We want the biaxial strain in the (0001) plane at which MgZn2SeS2 (P3m1) has a static permittivity of 8.52. A deviation of up to 0.06 is acceptable. The calculations use PBE in VASP 6.6.1. Only the settings -3, -1.5, 0, +1.5 and +3 % are open to us.

We begin at 0 %. The result is 8.93. This value is too high. One run does not show which way to go. So a second run is made at +3 %, and it gives 9.76. The last two runs define a straight line. That line hits the target at roughly -1.5 %. The run at -1.5 %, the nearest setting, gives 8.72. A linear estimate from the last two runs points to about -2.4 %. The closest setting we can use is -3 %. The result there is 8.53. The target was 8.52. This result lies within the tolerance, so we stop after four runs.